The aim is to identify, among 10 crystals of space group Fmmm, a crystal whose mean nearest-neighbour distance is 2.54 Å within 0.03 Å. Candidates are calculated sequentially with r2SCAN, using the unnamed code.

Known values of the mean atomic mass are available for all candidates and are given in the following table.

```
candidate  mean atomic mass (u)
Ta2F                     126.97
NaAuPb                   142.39
Fe2Co3Ni3                 58.07
TaMoSi                   101.66
WMo2                     125.25
TiW2                     138.52
Al2Ni3Pt3                101.91
NiCu3O4                   39.17
AlW2                     131.55
ZrMoSi                    71.75
```

Within crystals of space group Fmmm, earlier results associate a higher mean atomic mass mostly with a larger mean nearest-neighbour distance, which guides the choice.

The search begins with Al2Ni3Pt3, which gives 2.60 Å.

With the value too high, the next choice is TaMoSi, whose mean atomic mass of 101.66 u is lower. The calculation gives 2.56 Å.

The value is within the tolerance of the target, so this is the crystal that was looked for, and two runs were needed.